This section shows how the biaxial strain in the (001) plane needed for a density of 5.222 g/cm³ in Ga2CdSe4 (I-4) can be found by calculation. We accept a deviation of 0.010 g/cm³ and use r2SCAN in VASP 6.6.1. Only the settings -3, -2, -1 and 0 % are available for the calculations.

We begin at 0 % and obtain 5.160 g/cm³. Our result is too low, and we use what is known to decide the next step. As stretching a crystal usually lowers its density, the appropriate setting is -1 %. With it we obtain 5.205 g/cm³. We are still short of the target, although the direction is right. We therefore proceed to -3 % and find 5.306 g/cm³. The target lies between the results at -3 % and -1 %, so we next try -2 %, which lies between them. It gives 5.253 g/cm³. The search ends without a setting that meets the tolerance. The target of 5.222 g/cm³ lies between the results for -2 % and -1 %, which are neighbouring settings, but neither result is close enough. The closer of the two is -1 %, with 5.205 g/cm³. A straight line between the two results reaches the target at about -1.4 %.